# Dependence of the maximum zone-centre vibration frequency of CaF2 (fluorite) on the share of Ca replaced by Cd

At what share of Ca replaced by Cd does the maximum zone-centre vibration frequency of CaF2 (fluorite) come to 407.07 cm⁻¹, within 0.60 cm⁻¹? To find out, calculations were run with r2SCAN in the unnamed plane-wave code. Calculations are available only at the settings 0, 25, 50, 75 and 100 %.

A first calculation at 0 % gives a value of 396.00 cm⁻¹. The result of the first run, made at an end of the range, is too low. Only settings on one side are left, and 50 % comes next, giving 404.14 cm⁻¹. The last two results, joined by a straight line, point to about 68 %. Since the nearest available setting is 75 %, the next run is made there. It gives 405.17 cm⁻¹. A further step in the same direction is needed, as the target was not yet reached. At 100 %, the result is 407.01 cm⁻¹. That result is within the tolerance, and the search is complete after four runs.